One of 13 crystals of space group F222 with a mean nearest-neighbour distance of 2.54 Å, within a tolerance of 0.02 Å, is sought. The candidates are calculated in turn with PET-OMat-S, using UPET. For all candidates the mean atomic mass is known in advance. The values are given in the following table.

| candidate | mean atomic mass (u) |
|---|---|
| TiTaSi2Ge2 | 71.71 |
| HfTiSi2Ge2 | 71.30 |
| AlIn2Sb2As | 95.84 |
| HfSiGe | 93.07 |
| ZrWSi4 | 64.57 |
| VAlAg4O6 | 50.45 |
| TiWSi2Ge2 | 72.19 |
| TiNiSi4 | 36.48 |
| Ta2Si3Ge | 86.46 |
| TiAl4Mo | 41.96 |
| Na2AuPdPb2 | 127.30 |
| ScNbSn4 | 102.12 |
| ScNbAl2Sb2 | 72.56 |

The choice is guided by a trend seen in earlier results for crystals of space group F222: among them, a higher mean atomic mass mostly goes with a larger mean nearest-neighbour distance.

1. For the first candidate, HfSiGe, the calculation gives 2.68 Å.
2. The value is too high. The next candidate is therefore ScNbAl2Sb2, whose mean atomic mass is lower, at 72.56 u, and for which 2.85 Å is obtained.
3. The result for ScNbAl2Sb2 moved away from the target, contrary to the rule of thumb, so the mean atomic mass evidently does not account for everything. The search is continued. A crystal with a lower mean atomic mass is needed because the last value is too high. The choice falls on TiAl4Mo (mean atomic mass 41.96 u), which gives 2.69 Å.
4. Since the value exceeds the target, a candidate with a lower mean atomic mass is chosen, namely TiNiSi4 (36.48 u). The calculation yields 2.53 Å.

This crystal meets the target of 2.54 Å within the tolerance and is thus the one that was sought. The search required four runs.